The goal was to identify which of 12 crystals of space group R3m has a minimum direct gap of 0.937 eV to within 0.100 eV. For this purpose, the minimum direct gap was calculated with LAK in VASP, one candidate after another. The crystal structures used in these calculations had been relaxed beforehand with r2SCAN. The known values of the mean atomic mass for the candidates are collected in the following table.

| candidate | mean atomic mass (u) |
|---|---|
| HgPbS2 | 117.98 |
| NaBrO3 | 30.18 |
| Al5As3P2 | 42.16 |
| GeTe | 100.11 |
| KGeAsO | 50.66 |
| YTaNi2Sn2 | 104.11 |
| Sc2Ga2InN5 | 41.42 |
| InAlN2 | 42.45 |
| LiBrO3 | 26.97 |
| AlIn4N5 | 55.63 |
| AlGa4Sb5 | 91.47 |
| KBrO3 | 33.40 |

For crystals of space group R3m, a higher mean atomic mass has mostly been found alongside a smaller minimum direct gap in earlier results, which informed the order in which candidates were examined.

The search started with InAlN2, whose minimum direct gap comes out as 1.559 eV. The value exceeds the target, and we therefore selected AlIn4N5, whose mean atomic mass of 55.63 u is higher. Its calculation gives 0.634 eV. A straight line through the last two results puts the target at a mean atomic mass of about 51.31 u. Of those left, KGeAsO comes nearest (50.66 u), and it gives 0.877 eV. This candidate is accordingly the crystal in question, which brought the search to an end.